# Minimum direct gap of YIn2N3 (Immm) as a function of biaxial strain in the (001) plane

Here the minimum direct gap of YIn2N3 (Immm) should come out at 0.97 eV, within 0.01 eV. The unknown is the biaxial strain in the (001) plane. We search for it with rSCAN runs in VASP 6.6.1. The geometries come from an earlier relaxation with PBE. Only a fixed set of settings is allowed: -0.8, 0, +0.8 and +1.6 %.

Run one, at 0 %, returns 0.93 eV.

The value is below the target. To find out which way to move, we add a run at -0.8 %. This gives 0.97 eV.

That is close enough to 0.97 eV. The search stops after two runs.